Which biaxial strain in the (111) plane gives AlNi (CsCl type) a strain normal to the plane of 0.77 %, within 0.07 %? We find out by calculation with PBEsol in Quantum ESPRESSO. Runs are available only at -1.5, -0.75, +0.75 and +1.5 %.

The search starts at -0.75 %, which gives 0.35 %. So far the value is too low. We know that a crystal that is stretched in a plane usually gets thinner across it. The search therefore moves to -1.5 %. The result is 0.76 %. The target was 0.77 %. This result lies within the tolerance, so we stop after two runs.